Using PET-OMat-S in UPET 0.3.1, we searched for the biaxial strain in the (0001) plane at which the density of Co3GeSnS2 (R-3m) came to 7.062 g/cm³, within 0.007 g/cm³. For this question, the available settings were -1.5, -1, -0.5 and 0 %, and each run used one of these values.

At 0 %, the first calculation gave 6.923 g/cm³.

At this point the value was too low. From physics, stretching a crystal usually lowers its density. Following this, -1 % was run next and gave 7.012 g/cm³.

From a straight line through the two most recent runs, the target lay at about -1.56 %. The next run was made at -1.5 %, the nearest available setting, and gave 7.058 g/cm³.

This result was close enough to the target of 7.062 g/cm³, and the search was stopped after three runs.